The question is which of 17 crystals that contain arsenic has a minimum optical phonon frequency within 3.00 cm⁻¹ of 42.69 cm⁻¹. r2SCAN calculations in the unnamed code are done for one candidate at a time.

The table lists the mean atomic mass of the candidates, which is already available.

| candidate | structure | mean atomic mass (u) |
|---|---|---|
| In5SbAs4 | Imm2 | 99.6 |
| Ga4BiSbAs2 | Pmm2 | 94.9 |
| In4SbAsP2 | R3m | 89.7 |
| LaRu2As2 | I4/mmm | 98.2 |
| BeGeAs2 | I-42d | 57.9 |
| Ga3AlAs4 | P3m1 | 67.0 |
| B3SbAsP | P3m1 | 43.3 |
| In6Sb3AsP2 | Pmm2 | 99.3 |
| Al4CdAs4Te | R3m | 64.8 |
| Al4GaAs4P | R3m | 50.8 |
| Cs4CdAsP | R3m | 107.1 |
| Ga2In5As7 | R3m | 88.4 |
| La2AsClF2 | P4mm | 71.0 |
| AlGa3Sb2As2 | Cmm2 | 78.7 |
| AlGa2In3As6 | P3m1 | 80.0 |
| SrBiAsO6 | P312 | 51.9 |
| AlTlAsP | Pmm2 | 84.3 |

Among crystals that contain arsenic, a higher mean atomic mass has mostly gone together with a lower minimum optical phonon frequency in earlier results, and the choice was made accordingly.

1. The first candidate is In6Sb3AsP2, with a minimum optical phonon frequency of 33.54 cm⁻¹.
2. The result is too low, so a crystal with a lower mean atomic mass is chosen next: Ga4BiSbAs2, with 94.9 u. It gives 45.18 cm⁻¹.

This is the crystal being searched for, and the search ends after two runs.